# Which of the crystals of two elements comes closest to a target density

Which of these 10 crystals of two elements has a density of 2.9 g/cm³, give or take 0.3 g/cm³? One candidate at a time, PBE calculations in VASP 6.6.1 answer that. The mean atomic mass is already known for every candidate, as listed below.

| candidate | mean atomic mass (u) |
|---|---|
| Ca2F (R-3m) | 33 |
| TaMo4 (P4/mmm) | 113 |
| Mg2B (cubic Laves) | 20 |
| ZrTa3 (P6_3/mmc) | 159 |
| NbB3 (Cu3Au type) | 31 |
| Zn6O (P-3m1) | 58 |
| SnS2 (fluorite) | 61 |
| BeTe6 (P-4m2) | 111 |
| In3Sb2 (R-3m) | 118 |
| YPt (rock salt) | 142 |

The choice is guided by a trend seen in earlier results for crystals of two elements: a higher mean atomic mass mostly goes with a higher density. A first run on ZrTa3 yields 12.8 g/cm³. With the last result too high, Mg2B follows (mean atomic mass 20 u, which is lower), and it gives 1.7 g/cm³. The last two results, joined by a straight line, reach the target at a mean atomic mass of about 35 u. So next is Ca2F, with 33 u, giving 2.1 g/cm³. A straight line through the last two results puts the target at a mean atomic mass of about 59 u. Of those left, Zn6O comes nearest (58 u), and it gives 6.8 g/cm³. So the search ends without a match. Going by the results so far and the rule that guided the search, the crystal we want should have a mean atomic mass between 33 u and 58 u, but none of the untried candidates lies in that window. The closest I got was Ca2F, at 2.1 g/cm³.